Which of 8 films with (0001) faces that contain lithium has a work function of 3.35 eV, within 0.03 eV? To answer this, the work function is calculated with PBE in GPAW for one candidate after another. From earlier calculations, the mean nearest-neighbour distance is already known for each candidate. The values are as follows.

| candidate | crystal structure | film | mean nearest-neighbour distance (Å) |
|---|---|---|---|
| Li3Ga2(0001) | R-3m | 13.8 Å | 2.6480 |
| Li(0001) | hcp | 5.1 Å | 2.9194 |
| LiIn2(0001) | CdI2 type | 21.7 Å | 3.0275 |
| Li5Sn2(0001) | R-3m | 13.2 Å | 2.8102 |
| LiAg2(0001) | P-3m1 | 13.7 Å | 2.7560 |
| Li3Al2(0001) | R-3m | 9.4 Å | 2.6826 |
| LiZn3(0001) | P6_3/mmc | 6.6 Å | 2.7366 |
| LiPb(0001) | – | 12 Å, Li at the surface | 3.0674 |

The selection is guided by a trend seen in earlier results for films with (0001) faces that contain lithium: a larger mean nearest-neighbour distance mostly comes with a smaller work function.

We start with LiAg2(0001), which gives 4.00 eV. The result is above the target. We therefore move to a crystal with a larger mean nearest-neighbour distance, namely Li(0001) (2.9194 Å), which gives 3.36 eV. With this result, the search for a crystal near 3.35 eV is complete.